### Finding the strain along [100] under uniaxial stress that gives TiAg (P4/nmm) its target minimum optical phonon frequency

For TiAg (P4/nmm), we are looking for the strain along [100] under uniaxial stress that gives a minimum optical phonon frequency of 101.1 cm⁻¹ within 0.5 cm⁻¹. Each run is a PET-MAD-S 1.6 calculation in UPET. Runs are only possible at -1.5, -0.75, 0, +0.75 and +1.5 %.

We started at 0 % and got 99.2 cm⁻¹. Too low so far. To see which way the value moves, we ran a second point at -1.5 % and got 92.3 cm⁻¹.

The linear estimate from the two most recent runs is about +0.41 %, so we went to the nearest available setting, +0.75 %. That gives 101.1 cm⁻¹. That result falls inside the tolerance, which completes the search.